Search over shear strain between [001] and [010] for a specified band gap of Pb3SeS2 (C2/m)

For Pb3SeS2 (C2/m), the shear strain between [001] and [010] is sought at which the band gap equals 0.246 eV to within 0.010 eV. The band gap is calculated with WC using SIESTA 5.4.2. Prior to these calculations, all structures had been relaxed using PBE. Calculations could be carried out only at the following settings: 0, +1.5, +3 and +4.5 %.

A first calculation was made at 0 %. It gave 0.404 eV. Because the first run was made at the extreme setting and its result was too high, the search can proceed in one direction only. The run at +3 % followed and gave 0.240 eV. The target is reached at +3 %, with 0.240 eV, after two runs.